The task is to find the strain along [001] under uniaxial stress at which AlCoNiPt (Pmmm) has a Fermi velocity of 2.29 ×10⁵ m/s, within 0.01 ×10⁵ m/s. The runs use PBE in SIESTA. Before these calculations, the structures were relaxed with PBEsol. Only the following settings are available: -2, -1, 0, +1 and +2 %.

First run: 0 %, giving 2.32 ×10⁵ m/s. Too high. A single run cannot tell which way to go. The next run is at −1 %: 2.36 ×10⁵ m/s. A straight line through the last two runs reaches the target at about +0.7 %. The nearest available setting is +1 %. It gives 2.29 ×10⁵ m/s. This lies within the tolerance. The search ends.